The question addressed is which share of O replaced by S brings the density of Sr2CuO3 (Immm) to 5.48 g/cm³, within 0.08 g/cm³. Answers are obtained from r2SCAN calculations carried out in VASP 6.6.1. Within this study, a crystal can be evaluated at 0, 33.3, 66.7 and 100 % only.

Starting at 66.7 %, one obtains 4.32 g/cm³. This is below the target, and a single run does not show in which direction to move. A second run is therefore made at 33.3 %, giving 4.66 g/cm³. The previous step went the right way without going far enough. A run at 0 %, beyond it, yields 5.46 g/cm³. This is within the tolerance around the target, and no further runs are needed. The search required three runs in total.